Finding the right pressure for a chosen change in volume per atom in ZnGa6SiN8 (Pm)

The question is simple: for which pressure does the change in volume per atom of ZnGa6SiN8 (Pm) come to -4.8 %, within a margin of 0.2 %? Calculations with PET-OMat-S in UPET 0.3.1 supply the answer. The choice is limited, as the calculations can be carried out only at 3, 6, 9 and 12 GPa.

We begin at 3 GPa, which yields -1.7 %.

The search began at an extreme setting, and the result came out too high. That leaves settings on one side only. Trying 6 GPa next gives -3.3 %.

Drawing a straight line through the two most recent results puts the target near 8.8 GPa. We run at 9 GPa, the closest setting on offer, and get -4.7 %.

The result is within the tolerance, so the search finishes after three runs.